The goal is the biaxial strain in the (0001) plane at which LiNiO2 (R-3m) has a density of 5.022 g/cm³, to within 0.010 g/cm³. Each run uses PBEsol in VASP 6.6.1. Only -1.6, -0.8, 0, +0.8 and +1.6 % are open to calculation.

We start at 0 % and get 4.916 g/cm³.

The value so far is too low. Since stretching a crystal usually lowers its density, the next setting is -1.6 %. It gives 5.019 g/cm³. Close enough to the target of 5.022 g/cm³. The search ends after two runs.